The strain along [001] under uniaxial stress is varied for YSc2GaN4 (C2/m). The aim is a mean nearest-neighbour distance of 2.147 Å, with a tolerance of 0.005 Å. Quantum ESPRESSO computes each run with PBEsol. Only the following settings can be computed: -3.6, -2.4, -1.2 and 0 %.

The first run is at -1.2 %. It gives 2.158 Å. The value so far is too high. We know that stretching a crystal usually moves its atoms apart. The next setting is therefore -3.6 %. It gives 2.112 Å. The target lies between the results at -3.6 % and -1.2 %. So the next run is at -2.4 %, between them. It gives 2.134 Å. The target 2.147 Å lies between the results for -2.4 % and -1.2 %. No setting exists between these two. Neither result is within the tolerance. The best available is -1.2 %, giving 2.158 Å. A line through both results meets the target at roughly -1.8 %.

The next table gives each run from this solution in sequence.

| strain (%) | mean nearest-neighbour distance (Å) |
|---|---|
| -1.2 | 2.158 |
| -3.6 | 2.112 |
| -2.4 | 2.134 |